Screening crystals that contain aluminium for a specified formation energy

Calculations with r2SCAN+D3(BJ) in the unnamed code were used to find, among 9 crystals that contain aluminium, one whose formation energy is -0.423 eV/atom, within 0.080 eV/atom. One candidate was calculated at a time.

For each candidate the volume per atom was known beforehand from earlier calculations, as shown in the following table.

| candidate | structure | volume per atom (Å³) |
|---|---|---|
| AlB2N3 | R32 | 10.55 |
| AlGaInAs3 | Imm2 | 24.25 |
| AlB3As4 | Imm2 | 20.16 |
| AlAgO2 | P3m1 | 10.56 |
| AlGa2In3P6 | C2 | 22.62 |
| AlGaO3 | Cmc2_1 | 9.80 |
| AlN | R3m | 10.33 |
| TaAl5 | R32 | 15.69 |
| Al2GaAg3O6 | C2/m | 11.19 |

In the search, use was made of earlier results for crystals that contain aluminium, which show that a higher formation energy is mostly found together with a larger volume per atom. First, AlGaO3 was calculated, with a result of -2.613 eV/atom. Too low, so the search moved to a larger volume per atom, choosing AlGaInAs3 at 24.25 Å³. It gave -0.454 eV/atom. This agrees with the target of -0.423 eV/atom within the tolerance, and the search was concluded with this crystal. In total, two runs were made.